Goal: one of 12 crystals that contain sodium with a maximum zone-centre phonon frequency without LO shift of 737.4 cm⁻¹, within 20.0 cm⁻¹. Candidates are calculated singly with MACE-MPA-0 in MACE 0.3.16. I list below the known bulk modulus of the candidates, as obtained in earlier calculations.

```
candidate    structure  bulk modulus (GPa)
Na4GeO3             Cc                  40
NaLiTa2O6         Cmmm                 144
Na4RuO4           I4/m                  42
Na2TaNbO6         P4/m                 132
Na2TiMoO6       P4/mmm                 168
NaScZr2O6        Fm-3m                 157
NaLiIr2O6           R3                 155
NaLiFe2Sb2        P4mm                  38
NaZr2BiO6           R3                 111
NaSn3       Cu3Au type                  42
Na2TaNbO6          R-3                 134
NaLiTi4O8        F-43m                 130
```

I choose the next candidate using a trend seen earlier for crystals that contain sodium: where the bulk modulus is higher, the maximum zone-centre phonon frequency without LO shift is mostly higher as well. I start with NaLiFe2Sb2, which gives 369.6 cm⁻¹. That is too low, so I take a crystal with a higher bulk modulus next: NaZr2BiO6, whose bulk modulus is 111 GPa. It gives 734.6 cm⁻¹. This is the crystal I was looking for, so the search ends here.